This entry follows a search among 12 crystals of space group Cm that contain nitrogen for a minimum direct gap of 1.0 eV, to within 0.1 eV. Each candidate was calculated in turn with HSEsol in the unnamed plane-wave code. Be aware that the structures were not relaxed with the same method. The relaxation was done earlier with PBE.

The mean atomic mass of every candidate is already known and is listed below.

```
candidate   mean atomic mass (u)
YGa2InN4                   49.90
YAlGa2N4                   38.92
ScAlIn2N4                  44.70
GaIn2N3                    56.90
Y2TaNO8                    41.73
InAlN2                     42.45
Ti4SN4O                    29.56
Sc2AlGa3N6                 34.18
Y2Al3BN6                   29.47
GaAlN2                     31.18
YScGa2N4                   41.17
AlGa2In3N6                 49.58
```

For crystals of space group Cm that contain nitrogen, previous calculations suggest a simple rule: where the mean atomic mass is higher, the minimum direct gap is mostly smaller. The next candidate is picked accordingly.

The first candidate is Sc2AlGa3N6, whose minimum direct gap comes out at 3.1 eV. Above the target, so the search turns to a higher mean atomic mass. For GaIn2N3, with a mean atomic mass of 56.90 u, the result is 1.0 eV. The search is finished: this is the crystal that was sought, found after two runs.